Which of the 10 crystals that contain oxygen has a mean nearest-neighbour distance of 2.16 Å, within 0.01 Å? To answer this, candidates were calculated one after another with r2SCAN in the unnamed plane-wave code.

The candidates and their known mean atomic masses are listed in the table below.

| candidate | structure | mean atomic mass (u) |
|---|---|---|
| TaNbO5 | Cm | 50.55 |
| Ba3GaO5 | I4/mcm | 62.41 |
| ZrTiPb2O6 | P4/mmm | 64.95 |
| Al2Cu2SO3 | Pm | 32.64 |
| HfTi3O8 | Immm | 37.51 |
| WSi3O8 | Immm | 33.01 |
| AgSbO3 | Fd-3m | 55.53 |
| Ca3GaO | Pm-3m | 41.19 |
| ZrHf3O8 | P4/mmm | 62.89 |
| In2Ge2O7 | Fd-3m | 44.26 |

Earlier data for crystals that contain oxygen suggest that the mean atomic mass and the mean nearest-neighbour distance vary together: where the mean atomic mass is higher, the mean nearest-neighbour distance is mostly larger as well. The choice of candidates followed this pattern.

The search started with TaNbO5, yielding 1.87 Å.

The result lies below the target. The next candidate, ZrTiPb2O6, has a higher mean atomic mass (64.95 u) and gave 2.16 Å.

This crystal thus satisfies the target of 2.16 Å and concludes the search.